For WSeS (Pm), the strain along [001] under uniaxial stress is sought that yields a density of 8.38 g/cm³, with a tolerance of 0.01 g/cm³. Answers are obtained from PET-MAD-S 1.6+D3(BJ) calculations carried out with UPET 0.3.1. The available runs are restricted to settings of 0, +0.75, +1.5 and +2.25 %.

An initial calculation at 0 % yields 8.43 g/cm³. The current value is too high. As stretching a crystal usually lowers its density, the appropriate next setting is +1.5 %, for which the calculation returned 8.32 g/cm³. A linear estimate from the last two runs gives about +0.68 %. The nearest setting that can be used is +0.75 %, yielding 8.38 g/cm³. This value lies within the tolerance, and the search therefore ends after three runs.

All runs described above are collected in the table below, in chronological order.

```
strain (%)	density (g/cm³)
0	8.43
1.5	8.32
0.75	8.38
```